The question here is simple: which biaxial strain in the (001) plane gives ScInN2 (Pmm2) an effective electron mass of 0.294 mₑ, to within 0.010 mₑ? We answer it step by step with SCAN calculations in VASP 6.6.1. Before these calculations, the crystal structures were relaxed with a different method, PBEsol. Only the following settings are available for the runs: -1.5, -0.75, 0, +0.75 and +1.5 %.

A first run at -0.75 % returns 0.377 mₑ.

The value is too high, but with only one run we do not yet know which direction to take. A second run at 0 % gives 0.288 mₑ.

The result is close enough to the target value of 0.294 mₑ, so no further runs are needed.

An interpolation between the runs suggests that exactly 0.294 mₑ lies at about -0.051 %.